Candidate search for a specified effective electron mass among crystals of four elements

This search looked for a crystal among 10 crystals of four elements whose effective electron mass was 0.35 mₑ to within 0.02 mₑ. Each candidate was calculated separately with rSCAN in VASP. The geometries had been relaxed with a different method, r2SCAN, prior to these calculations. The following values of minimum direct gap, one per candidate, came from earlier calculations.

| candidate | minimum direct gap (eV) |
|---|---|
| Al3Ga3AsP5 (P3m1) | 1.826 |
| Rb2AgSbCl6 (Fm-3m) | 2.671 |
| AlGa2SbAs2 (I-4m2) | 0.663 |
| ScGe2SbTe5 (Cm) | 0.461 |
| AlGaIn6N8 (P3m1) | 0.690 |
| YScInN3 (Imm2) | 1.970 |
| LaZrNO2 (Pmma) | 1.738 |
| SiGeSn2O8 (Pmmm) | 2.033 |
| BaCaZr2O6 (Fm-3m) | 3.777 |
| Zr2Pb4Sb2O13 (Imm2) | 2.484 |

Earlier results for crystals of four elements showed that those with a larger minimum direct gap mostly had a larger effective electron mass. This guided the choice of candidates.

For the first candidate, AlGa2SbAs2, the calculated effective electron mass was 0.06 mₑ. Being too low, the value called for a crystal with a larger minimum direct gap. SiGeSn2O8, at 2.033 eV, was chosen and gave 0.25 mₑ. A straight line through the last two results gave about 2.754 eV for the minimum direct gap at the target. The candidate left closest to this was Rb2AgSbCl6, at 2.671 eV, and it gave 0.36 mₑ. The tolerance was met with this crystal, and the search ended.